At which biaxial strain in the (0001) plane does the minimum direct gap of MoSe2 (P6_3/mmc) come to 1.972 eV, within 0.002 eV? I tried to answer this with GLLB-SC calculations in GPAW. All structures were first relaxed with PBE+D3(BJ), and the calculations start from those. I could only run the calculations at -2.25, -1.5, -0.75 and 0 %, so the answer has to come from those settings.

At −0.75 %, the result is 1.872 eV. Too low, but a single run does not show which way the value moves. A second run at −1.5 % gives 1.967 eV. That step went the right way but not far enough, so I went further, to −2.25 %. It gives 1.971 eV. Since this is within the tolerance, there was no need for another run.